**Finding the strain along [110] under uniaxial stress at which VAl3 (I4/mmm) reaches a target volume per atom**

Sought: the strain along [110] under uniaxial stress that brings the volume per atom of VAl3 (I4/mmm) to 14.17 Å³, within 0.01 Å³. Each run uses r2SCAN in the unnamed code. Only the settings -2.4, -1.6, -0.8 and 0 % are available for calculation, and no values in between can be run.

The first run, at 0 %, gives 14.44 Å³. It is known that stretching a crystal usually gives it more volume. Because the current value is too high, the next run used -0.8 % and obtained 14.35 Å³.

A linear estimate puts the target at roughly -2.40 %, so the next run is at -2.4 %, the closest setting. It gives 14.17 Å³. That result is within the tolerance, and the search stops after three runs.

Each run mentioned above appears in the table below, listed in the order it was made.

| strain (%) | volume per atom (Å³) |
|---|---|
| 0 | 14.44 |
| -0.8 | 14.35 |
| -2.4 | 14.17 |